For AlInO3 (R3c), the biaxial strain in the (0001) plane was varied to bring the density to 5.754 g/cm³, within 0.020 g/cm³. Each run was a PBE calculation in VASP. Because runs were possible at 0, +1.5, +3 and +4.5 % only, the search was restricted to this set of settings.

I started at +1.5 %, which gave 5.860 g/cm³. At this point the value was too high. From physics, stretching a crystal usually lowers its density. Following this, +4.5 % was run next and gave 5.630 g/cm³.

A linear estimate based on the last two runs gave about +2.9 %. The run at the nearest available setting, +3 %, gave 5.744 g/cm³. The result was within the tolerance, and the search ended here after three runs.